### The minimum direct gap of CoAgO2 (R-3m) as a function of strain along [0001] under uniaxial stress: work so far

The question for CoAgO2 (R-3m) is at which strain along [0001] under uniaxial stress its minimum direct gap reaches 0.459 eV, within 0.006 eV. We answer it with PBEsol calculations in VASP 6.6.1. We can run the calculation at -0.75, 0, +0.75 and +1.5 %, but not at settings between these values.

The first run, at 0 %, gives 0.416 eV. Too low, and with one run we do not know in which direction to change the setting. The second run, at +1.5 %, gives 0.341 eV.

Drawing a straight line through the last two results puts the target at roughly -0.86 %. The next run was therefore at -0.75 %, the nearest available setting, and gives 0.455 eV. That result falls inside the tolerance, and the search ends after three runs.